### Worked exercise: finding the strain along [11-20] under uniaxial stress that gives Ge3Sn (R3m) a chosen density

Our target is a density of 5.15 g/cm³ for Ge3Sn (R3m), with a tolerance of 0.01 g/cm³. The quantity to vary is the strain along [11-20] under uniaxial stress. Calculations are done with PBE in GPAW. The allowed settings are -3, -1.5, 0, +1.5 and +3 %, and no others.

Step 1: run at 0 %. The value is 5.18 g/cm³.

Physics helps here: stretching a crystal usually lowers its density. The current value is too high. So we move to +1.5 %. Its result is 5.14 g/cm³.

The tolerance is met. The search took two runs.

For exactly 5.15 g/cm³, interpolation between the runs suggests about +1.12 %.